This part looks for the biaxial strain in the (001) plane that gives Cd3SeS2 (P2/m) a volume per atom of 20.45 Å³, within 0.03 Å³. All runs use PBEsol in VASP 6.6.1. The settings we can compute are limited to -2.4, -1.6, -0.8 and 0 %.

To begin with, we calculate at 0 % and get 20.63 Å³.

So far the result is too high. We know that stretching a crystal usually gives it more volume, and that points the search toward −1.6 %. The run with −1.6 % gave 20.29 Å³.

The linear estimate from the last two runs is about −0.85 %. The nearest setting we can use is −0.8 %, and it gives 20.46 Å³.

With that, the result is within the tolerance and the search is done.